### Adjusting thickness of a film with (311) faces to reach a target surface energy in Ir (fcc)

Calculations at the r2SCAN level in the unnamed plane-wave code are used here to find at which thickness of a film with (311) faces the surface energy of Ir (fcc) equals 3.136 J/m², within 0.007 J/m². Runs are possible only at the following settings: 3.5, 6.9, 10.4 and 13.9 Å.

The search begins at 3.5 Å, which gives 3.002 J/m².
Too low at the extreme setting means the remaining settings are all on one side. The next run uses 10.4 Å and returns 3.140 J/m².
The target is reached at 10.4 Å, with 3.140 J/m². In total, two runs were needed.